## Screening crystals that contain zirconium for a target band gap

Out of 10 crystals that contain zirconium, the goal is one with a band gap of 2.0 eV, within 0.1 eV. Candidates are calculated one after another with PBE in CP2K.

Previous calculations have already provided the formation energy of all candidates, as shown here:

```
candidate           formation energy (eV/atom)
ZrZnCu2Se4 (I-42m)                      −0.659
ZrTiSn2O8 (I-4)                         −2.212
ZrHf4PC4 (R3m)                          −1.108
ZrTaGe2 (Immm)                          −0.329
ZrHfTi2W8 (P3m1)                        −0.019
Ca4Zr4S7O5 (P1)                         −2.324
ZrTiO4 (Pnc2)                           −3.200
Zr4HfC2N3 (R-3m)                        −1.498
LiZr2AlO6 (Pmm2)                        −2.805
ZrHfO4 (Pnc2)                           −3.498
```

What helps in picking candidates is that, for crystals that contain zirconium, earlier results mostly pair a higher formation energy with a smaller band gap.

1. The first candidate is ZrHf4PC4, and its band gap comes out at 0.0 eV.
2. That is too low, so the next candidate should have a lower formation energy: Ca4Zr4S7O5, with −2.324 eV/atom. It gives 2.0 eV.

So this crystal is the one, found after two runs.